The target is a band gap of 7.830 eV, with a tolerance of 0.200 eV. There are 10 crystals with the rock-salt structure to choose from. We calculate them one at a time, with HSE06@PBE in GPAW. Before these calculations, the structures were relaxed. The method used for that step was PBEsol.

Here are the candidates with their mean atomic mass. These values are known in advance.

```
candidate	mean atomic mass (u)
CsF	76
LiF	13
GaN	42
TlBr	142
TlF	112
LiCl	21
KI	83
SrSe	83
BaSe	108
RbH	43
```

We can use earlier results for crystals with the rock-salt structure. In these, a higher mean atomic mass usually comes with a smaller band gap. So the mean atomic mass helps us choose.

The search starts at SrSe. There the band gap is 3.088 eV. The value lies below the target. The next candidate should have a lower mean atomic mass. LiCl has 21 u, and it gives 7.877 eV. This crystal is the one we wanted. The search ends after two runs.